**Elastic constant C11 among crystals of space group P3m1**

For 13 crystals of space group P3m1, the elastic constant C11 is not yet known. The crystal that reaches 234 GPa, within 20 GPa, is located by calculating the candidates successively with PET-OMat-S in UPET 0.3.1.

The mean nearest-neighbour distance of each candidate, known from earlier calculations, is listed in the table below.

| candidate | mean nearest-neighbour distance (Å) |
|---|---|
| CoNi2Cu | 2.468 |
| ZrTaC | 2.239 |
| TaW2CN2 | 2.190 |
| Al6AsN5 | 1.950 |
| Mg4SiSn3As8 | 2.527 |
| Ta2Mo4CN5 | 2.184 |
| CoPt2Mo3Si3 | 2.464 |
| NiRhRu2 | 2.584 |
| NbAl2Co8Ag | 2.455 |
| Hf2NbCN2 | 2.233 |
| HfMo2CN2 | 2.175 |
| MgCuTe2 | 2.647 |
| Ga3SbAs2 | 2.521 |

The selection is guided by a trend found earlier for crystals of space group P3m1: those with a larger mean nearest-neighbour distance tend to have a lower elastic constant C11.

Starting with ZrTaC, one obtains an elastic constant C11 of 328 GPa. The value lies above the target. The search therefore turns to NbAl2Co8Ag, whose mean nearest-neighbour distance of 2.455 Å is larger, and obtains 243 GPa. Its value lies within the tolerance, and this crystal is accordingly the one that was sought. The search required two runs.